The task is to find, among 11 crystals of 5 elements, one with a band gap of 4.2 eV (within 0.2 eV). Candidates are calculated one by one using r2SCAN+rVV10 in VASP. All structures had been relaxed with r2SCAN before these calculations. Already known for all candidates is the mean atomic mass, listed below.

| candidate | mean atomic mass (u) |
|---|---|
| AlGa3InSb4As (Cm) | 91.29 |
| Y2ScAl2InN6 (C2/m) | 39.63 |
| AlGaInBiSb4 (Ama2) | 113.44 |
| SrCaZrHfO6 (F-43m) | 49.34 |
| Cs3RbLi2In2Br12 (R3m) | 84.33 |
| Mg3Sc2Al3InO12 (Cm) | 26.22 |
| KCdCO3F (P-6m2) | 32.93 |
| Sr4TaNbAl2O12 (I4/mmm) | 43.51 |
| Hf2TaNbWC5 (Cm) | 87.47 |
| AlGaInSb2P (C222_1) | 81.00 |
| Al2GaInSb3As (Pm) | 84.84 |

Earlier results for crystals of 5 elements show that those with a higher mean atomic mass mostly have a smaller band gap. We use this to choose the next candidate. Candidate one is AlGaInBiSb4, which gives 0.0 eV. That is too low, so next is a crystal with a lower mean atomic mass. This is Y2ScAl2InN6, at 39.63 u, and it gives 1.5 eV. Since the result is too low, we turn to Mg3Sc2Al3InO12, which has a lower mean atomic mass (26.22 u). It gives 4.3 eV. This is the crystal we were looking for, so the search stops here.